### Finding the thickness of a film with (010) faces that gives TiNbB2 (Amm2) the density of states near the Fermi level we want

I searched for the thickness of a film with (010) faces at which the density of states near the Fermi level of TiNbB2 (Amm2) is 0.915 states/eV per atom, give or take 0.020 states/eV per atom, using r2SCAN in the unnamed code. Runs are possible at 4.9, 6.5, 8.2 and 9.8 Å and at no setting in between.

Starting at 6.5 Å, the calculation gave 0.663 states/eV per atom. It came out too low. To find out which way to go, I ran 4.9 Å as well and got 0.916 states/eV per atom. This lands close enough to the target of 0.915 states/eV per atom, and the search ended after two runs.